Question: which of 10 crystals of space group C2/m has a maximum zone-centre phonon frequency without LO shift of 622 cm⁻¹, within 20 cm⁻¹? The maximum zone-centre phonon frequency without LO shift is calculated for one candidate at a time with r2SCAN in the unnamed code. Candidates and their mean nearest-neighbour distance from prior calculations:

```
candidate   mean nearest-neighbour distance (Å)
Sr2Nb2O7                                  1.963
Sc2Se3                                    2.639
Ba2Nb2O7                                  1.992
YSc4N5                                    2.229
Sc2AlIn2N5                                2.179
GaBSb2                                    2.614
Ba2LaNbO6                                 2.181
SnO2                                      1.988
Ca2Nb2O7                                  1.936
In2S3                                     2.490
```

Among crystals of space group C2/m, those with a larger mean nearest-neighbour distance have mostly had a lower maximum zone-centre phonon frequency without LO shift in earlier results. The choice follows this trend.

Starting with In2S3, the maximum zone-centre phonon frequency without LO shift comes out as 359 cm⁻¹. A smaller mean nearest-neighbour distance should raise the result. Candidate YSc4N5 (2.229 Å) gives 629 cm⁻¹. With 629 cm⁻¹, YSc4N5 meets the target. Runs made: two runs.